Which biaxial strain in the (001) plane gives VW (I4_1/amd) a density of states near the Fermi level of 0.80 states/eV per atom, within 0.01 states/eV per atom? Runs with PBEsol in VASP 6.6.1 settle this. Restrict the search to -4.5, -3, -1.5 and 0 %, since these are the only settings at which runs can be carried out.

Starting at 0 %, the calculation gives 0.91 states/eV per atom. The first run, at the outermost setting, gave a value that is too high. With that, the search can only move in one direction. Next comes -1.5 %, with a result of 0.87 states/eV per atom.

A linear estimate from the last two runs puts the target near -4.1 %. We take the closest setting, -4.5 %, and obtain 0.77 states/eV per atom. Linearly, the target would lie at about -3.6 %. The closest setting available is -3 %. It gives 0.81 states/eV per atom. That lies within the tolerance, and the search is complete after four runs.